# The biaxial strain in the (10-10) plane at which Co3RuSi4 (R3) reaches a target density

For Co3RuSi4 (R3), the biaxial strain in the (10-10) plane is to be found at which the density comes to 7.090 g/cm³ ± 0.020 g/cm³. Each setting is calculated with MACE-MPA-0 in MACE. Calculations are available only at the following settings: 0, +1.5, +3 and +4.5 %.

A first calculation at +4.5 % returns 6.694 g/cm³.
The value so far is too low. Since stretching a crystal usually lowers its density, the next run moves to +1.5 %, which gives 6.960 g/cm³.
A straight line through the last two runs reaches the target at about 0.0 %. The nearest available setting is 0 %, which gives 7.091 g/cm³.
The result lies close enough to the target of 7.090 g/cm³, and the search stops after three runs.

All runs of this procedure are summarised in the following table, in chronological order.

| strain (%) | density (g/cm³) |
|---|---|
| 4.5 | 6.694 |
| 1.5 | 6.960 |
| 0 | 7.091 |